### Screening crystals that contain lutetium for a specified volume per atom

Among 11 crystals that contain lutetium, one with a volume per atom of 10.827 Å³, within 0.300 Å³, was to be found. Candidates were calculated one at a time with SevenNet-l3i5+D3(BJ) in SevenNet. For each candidate, the mean atomic mass, which was known beforehand, is given in the following table.

```
candidate   structure  mean atomic mass (u)
Lu2YAlO6          R32                  56.2
LuScBr2O2        P4mm                  68.6
LuAlO3           P3m1                  50.0
LuScO3           P3m1                  53.6
LuScAl2O6       P-3m1                  37.0
LuScNi2Sb2        R3m                  96.8
Lu3YO6             Pm                  71.0
LuScAl2O6       I-42m                  37.0
LaLuO3           R-3c                  72.4
LaLuAl2O6      P4/mmm                  46.4
La2LuYO6           Pm                  63.8
```

For crystals that contain lutetium, a higher mean atomic mass has been found in earlier results to go mostly with a larger volume per atom. The choice was guided by this.

The search was started with Lu2YAlO6, which gave 13.192 Å³. To bring the result down, LuScAl2O6 (P-3m1) was taken next, as its mean atomic mass of 37.0 u is lower. It gave 10.798 Å³. This lies within the tolerance, and the search was stopped after two runs, with this crystal as the result.